Using the unnamed code with PBE, we search for the pressure giving NiSi (Pnma) a density of 5.83 g/cm³, within 0.02 g/cm³. We can run at -2, -1, 0, 0.3, 0.7, 1.5, 3, 5, 7.5 and 10 GPa only.

A first run at 0 GPa returns 5.89 g/cm³.

Next comes −2 GPa, chosen because pressure raises the density and the value so far is too high. This run gives 5.82 g/cm³.

That is close enough to the target of 5.83 g/cm³, and the search stops here.